The aim is the shear strain between [110] and [001] at which AlAs (zinc blende) has a mean nearest-neighbour distance of 2.480 Å, to within 0.002 Å. Calculations use RPBE in GPAW. The available settings are 0, +2.25, +4.5 and +6.75 %. No other setting can be run.

A first run at 0 % yields 2.502 Å. The first run used the setting at one end of the range, and its result was too high. Only settings on one side remain, so the next run used +2.25 %, which gave 2.490 Å. By a straight line through the last two runs, the target lies at about +4.1 %. Taking the nearest setting, +4.5 %, the result is 2.479 Å. Since the result is within the tolerance, the search ends.